The formation energy across crystals of space group R-3 that contain gold and the search for a target value

The task is to find, among 8 crystals of space group R-3 that contain gold, a crystal whose formation energy is -0.67 eV/atom, within 0.04 eV/atom. Each candidate is calculated in turn with PBE+U as implemented in VASP 6.6.1.

The table below lists the known mean atomic mass of every candidate.

| candidate | mean atomic mass (u) |
|---|---|
| Gd6AuPd7 | 135 |
| V4Cu3AuO12 | 39 |
| Gd3CoCu3Au2 | 124 |
| BaEu2Au2 | 167 |
| Gd3CoAu5 | 168 |
| Gd3Au5Ru | 173 |
| NiAuF3 | 63 |
| SrEu2Au2 | 157 |

For crystals of space group R-3 that contain gold, earlier results indicate that the formation energy is mostly higher when the mean atomic mass is higher. The search makes use of this.

Starting with V4Cu3AuO12, we obtain a formation energy of -1.68 eV/atom. The result lies below the target. Moving to a higher mean atomic mass, we calculate Gd6AuPd7 (mean atomic mass 135 u) and find -0.84 eV/atom. The last two results define a straight line that reaches the target at a mean atomic mass of about 154 u. The nearest candidate still available is SrEu2Au2, with 157 u, and its result is -0.67 eV/atom. This value agrees with the target of -0.67 eV/atom within the tolerance, so this crystal is the one looked for.